My target is an elastic constant C11 of 78.3 GPa for Y (hcp), with a tolerance of 0.5 GPa. I vary the pressure and calculate each setting with PBEsol in VASP. For this question I am limited to the settings 0, 1, 2 and 4 GPa, and I cannot place runs between them.

I started at 2 GPa, which gives 80.6 GPa.

The result lies above the target. To find out which way to go, I added a run at 4 GPa, with a result of 86.4 GPa.

A straight line through the last two runs reaches the target at about 1.2 GPa. The nearest available setting is 1 GPa, which gives 78.6 GPa.

This result lies within the tolerance, and I ended the search at this point.